# Strain along [010] under uniaxial stress and the density of Ta2NbV2C5 (Immm)

This section determines the strain along [010] under uniaxial stress at which the density of Ta2NbV2C5 (Immm) reaches 9.75 g/cm³, within 0.02 g/cm³. The question is answered by calculations with PBE in GPAW. Only the settings -1.2, 0, +1.2 and +2.4 % are accessible to calculation.

An initial calculation at 0 % yields 9.78 g/cm³. It is known that stretching a crystal usually lowers its density. As the value at this stage is too high, the search proceeds to +2.4 %, which gives 9.62 g/cm³.

The target lies between the results at 0 % and +2.4 %. The next run is therefore made at +1.2 %, between these two settings, and gives 9.70 g/cm³. No available setting reproduces the target of 9.75 g/cm³ within the tolerance. It lies between the results for the neighbouring settings 0 % and +1.2 %, of which 0 % comes closer, giving 9.78 g/cm³. A straight line through the two results reaches the target at approximately +0.4 %.

The complete set of runs is given in the table below, in chronological order.

| strain (%) | density (g/cm³) |
|---|---|
| 0 | 9.78 |
| 2.4 | 9.62 |
| 1.2 | 9.70 |